Using r2SCAN in VASP 6.6.1, we look for the pressure that brings the volume per atom of KScRu2O6 (P4/mmm) to 10.89 Å³, with a tolerance of 0.03 Å³. The available settings are limited to 0, 3, 6 and 12 GPa.

Starting at 0 GPa, the result is 11.51 Å³.

Our current value is too high, and pressure lowers the volume per atom. The search therefore moves to 6 GPa, which gives 11.19 Å³.

The last two runs, joined by a straight line, put the target at roughly 11.6 GPa. At 12 GPa, the closest setting to that, the result is 10.91 Å³.

That is within the tolerance, so the search ends here.